This search looked among 10 films that contain tungsten for one with a work function of 5.112 eV, within 0.030 eV. Candidates were calculated one after another using PBEsol in CP2K 2026.2.

For each candidate, the mean nearest-neighbour distance from earlier calculations is given here.

```
candidate       crystal structure                    film  mean nearest-neighbour distance (Å)
Re2W5(110)                   C2/m                   8.6 Å                               2.6024
W2Mo3Si10(100)                  –   8 Å, W at the surface                               2.5544
V2WB3(001)                      –   9 Å, W at the surface                               1.9938
WN(10-10)                wurtzite                   7.5 Å                               1.9668
TaWGe4(0001)                    –   9 Å, W at the surface                               2.5929
V3W2(110)                       –  11 Å, W at the surface                               2.5622
TaW(010)                     Cmme                  11.5 Å                               2.7254
CoWP(001)                    Pnma                  10.0 Å                               2.2431
WB2(10-10)               P6_3/mmc                   7.6 Å                               1.8914
WMo2Si6(001)                 C222                  13.2 Å                               2.5087
```

The choice of the next candidate was guided by earlier results for films that contain tungsten: in these, a larger mean nearest-neighbour distance was mostly found together with a larger work function. WB2(10-10) was taken as the first candidate. Its work function was 4.557 eV. The result was below the target, and the next candidate was chosen with a larger mean nearest-neighbour distance. This was WMo2Si6(001) (2.5087 Å), which gave 4.547 eV. The result for WMo2Si6(001) moved away from the target, against the rule of thumb, so the mean nearest-neighbour distance was not all that mattered. The search continued. Being too low, this pointed to a crystal with a larger mean nearest-neighbour distance. The choice was Re2W5(110), with 2.6024 Å, and it gave 4.835 eV. From the last two results, a straight line pointed to a mean nearest-neighbour distance of about 2.6925 Å. The remaining crystal closest to this was TaW(010), with 2.7254 Å. Its result was 5.123 eV. This crystal met the target of 5.112 eV and was therefore the one sought.